### The pressure at which BaSnO3 (cubic perovskite) reaches a given shortest interatomic distance

This part of the data set asks at which pressure the shortest interatomic distance of BaSnO3 (cubic perovskite) reaches 2.099 Å, within 0.002 Å. The answer comes from calculations with PBE in the unnamed plane-wave code. The settings covered by the runs are -2, -1, 0, 0.9, 2.1, 4.5, 9, 15, 22.5 and 30 GPa. No other settings can be checked with this data.

At 0 GPa, the first calculation gives 2.088 Å.

The value so far is too low. Since pressure usually brings the atoms closer together, the next run uses −2 GPa, which gives 2.099 Å. This is within the tolerance, and the search ends after two runs.